The task was to find the strain along [001] under uniaxial stress that brought the uniaxial stress of CoNi2PtSi4 (Pm) to 4.19 GPa, within 0.40 GPa. Each run was an r2SCAN calculation done in VASP 6.6.1. We could only run calculations at -2, -1, +1 and +2 %, so we limited the search to these settings.

The first run, at -2 %, gave -4.05 GPa. We were too low at this stage. Since more stretching needs more tensile stress, we moved to +1 %, on the side that should correct this. That run gave 2.11 GPa. The last two runs defined a straight line, which met the target at about +2.0 %. We chose +2 % as the nearest setting, and it gave 4.04 GPa. That result fell within the tolerance of the target, and we ended the search after three runs.